# Crystals of space group R3m: finding a crystal by its effective electron mass

Among 10 crystals of space group R3m, find one with an effective electron mass of 0.31 mₑ to within 0.02 mₑ. Each candidate needs its own GLLB-SC calculation in GPAW. The structures were relaxed beforehand with rev-vdW-DF2.

The table shows the band gap for every candidate, taken from earlier calculations.

| candidate | band gap (eV) |
|---|---|
| WS2 | 1.5 |
| GeBiSbTe4 | 0.7 |
| Ga2BiBr | 1.0 |
| MoS2 | 1.4 |
| SiPbP2 | 0.8 |
| SrPbAsI | 2.4 |
| Ge4SeS3 | 0.6 |
| SrPbSbI | 2.1 |
| Ge4Se3S | 0.4 |
| ZnSnTe2 | 0.7 |

Earlier work on crystals of space group R3m helps here. In those crystals, the effective electron mass mostly rises as the band gap rises. So we pick candidates accordingly.

First up is MoS2, with a result of 0.67 mₑ. This is above the target. Next comes Ge4Se3S, whose band gap is smaller: 0.4 eV. It gives 0.25 mₑ. Drawing a straight line through the last two results suggests a band gap of about 0.5 eV. Next is Ge4SeS3, which comes nearest with 0.6 eV. It returns 0.32 mₑ. That matches 0.31 mₑ. The search ends after three runs.